The question is which of 12 crystals of space group P3m1 that contain silicon has an elastic constant C33 of 199.1 GPa, within 10.0 GPa. The elastic constant C33 is calculated with PET-OMat-S in UPET, one candidate at a time.

Earlier calculations provide the mean nearest-neighbour distance of all candidates, as summarized below.

| candidate | mean nearest-neighbour distance (Å) |
|---|---|
| TiCrSiC3 | 1.9272 |
| TiWSiC3 | 1.9627 |
| Si2Sn | 2.4868 |
| Co2NiMo2Si4 | 2.3461 |
| MoSiN2 | 1.8197 |
| Si3Ge2PbC2 | 2.1751 |
| Si3GeSn2C4 | 2.0322 |
| NiPd2WSi2 | 2.5526 |
| SiGe2 | 2.4345 |
| Si3Ge5Pb3C | 2.4319 |
| Ti3Ta3Si2C4 | 2.2449 |
| CoPdRuSi6 | 2.3679 |

Among crystals of space group P3m1 that contain silicon, a larger mean nearest-neighbour distance mostly goes with a lower elastic constant C33, according to earlier results. The search uses this trend to pick the next candidate.

1. For SiGe2, the first candidate, the result is 147.9 GPa.
2. The value is too low, which points to a smaller mean nearest-neighbour distance. The next candidate, CoPdRuSi6 at 2.3679 Å, gives 199.9 GPa.

The search therefore ends here, with this crystal as the one sought.